**Finding a crystal with a given band gap among crystals that contain oxygen**

The task is to find which of 12 crystals that contain oxygen has a band gap of 4.8 eV, give or take 0.1 eV. Each candidate is calculated in turn with PBEsol+D3, using GPAW. These calculations start from structures that had already been relaxed, using PBEsol rather than the method applied here.

The mean atomic mass needs no new calculation, since it is known for every candidate. Here it is.

```
candidate          mean atomic mass (u)
CaZn3O4 (P3m1)                     37.5
MgZnAl4O8 (F-43m)                  23.3
Si2GeSnO8 (Immm)                   31.3
AlGaIn2O6 (R3)                     42.2
TeH2O3 (P1)                        29.6
BiO2 (C2/c)                        80.3
MgZn3O4 (P3m1)                     35.6
Al3GaO6 (R3)                       24.7
GaAgSeO (Pm)                       68.1
Mg2SiO4 (P-3m1)                    20.1
GeO2 (P3_121)                      34.9
SnSiO4 (P2_12_12)                  35.1
```

For crystals that contain oxygen, earlier results suggest a useful rule: where the mean atomic mass is higher, the band gap is mostly smaller. This helps decide which candidate to try.

The calculation for Si2GeSnO8, the first candidate, gives 2.5 eV.

The last result lies below the target, which calls for a lower mean atomic mass. The candidate Mg2SiO4, at 20.1 u, yields 4.7 eV.

That result lies within the tolerance, which makes this crystal the one being sought. The search ends after two runs.